Which pressure gives NaLiAs2F12 (R-3m) a minimum direct gap of 4.931 eV, within 0.020 eV? Calculations with PBEsol, carried out in GPAW 26.7.0, settle this. The atomic positions and cell shapes had been optimised with PBE in advance. Calculations are available only at 0, 1.5, 3, 4.5 and 6 GPa.

A first run at 0 GPa gives 4.624 eV. The opening run, at an outermost setting, returned a value below the target. All remaining candidates lie on one side of it. The search continues with 3 GPa, which gives 4.776 eV. Fitting a straight line through the last two runs suggests about 6.1 GPa. At 6 GPa, the nearest available setting, the value is 4.926 eV. This meets the target of 4.931 eV within the tolerance. Three runs were needed in total.